# Screening sodium-doped crystals that contain silicon for a wanted change in volume per atom

Out of 8 sodium-doped crystals that contain silicon, we want the one with a change in volume per atom of 0.91 % within 0.07 %. The change in volume per atom comes from PET-OMat-S calculations in UPET, done candidate by candidate. Before starting, it helps to have the distance to the site's neighbours of each candidate at hand. These values come from earlier calculations:

| candidate | crystal structure | defect | mean distance to neighbours (Å) |
|---|---|---|---|
| BaSi2 | Pnma | Na-doped, cell of 24 atoms | 2.969 |
| Ca3SiO5 | R3m | Na-doped, cell of 27 atoms | 2.501 |
| MgSiN2 | Pna2_1 | Na-doped, cell of 32 atoms | 2.287 |
| Hf2Ti5NbSi8 | Pmm2 | Na-doped, cell of 32 atoms | 2.976 |
| SiO2 | P4_2/mnm | Na-doped, cell of 48 atoms | 2.065 |
| ZrCo2Si2 | I4/mmm | Na-doped, cell of 25 atoms | 2.996 |
| WSi2 | I4/mmm | Na-doped, cell of 48 atoms | 2.687 |
| HfSiO4 | I4_1/amd | Na-doped, cell of 36 atoms | 2.373 |

For sodium-doped crystals that contain silicon, earlier results show a change in volume per atom that is mostly smaller where the distance to the site's neighbours is larger. We let this guide which candidate to try.

1. First up is Na-doped MgSiN2, with a result of 1.71 %.
2. To bring the value down we choose a larger distance to the site's neighbours: Na-doped HfSiO4 has 2.373 Å and gives 2.42 %.
3. The value for Na-doped HfSiO4 moved the wrong way, which shows that the distance to the site's neighbours is not the whole story. We keep going. To bring the value down we choose a larger distance to the site's neighbours: Na-doped WSi2 has 2.687 Å and gives 0.88 %.

That is within the tolerance, so this is the crystal we were looking for.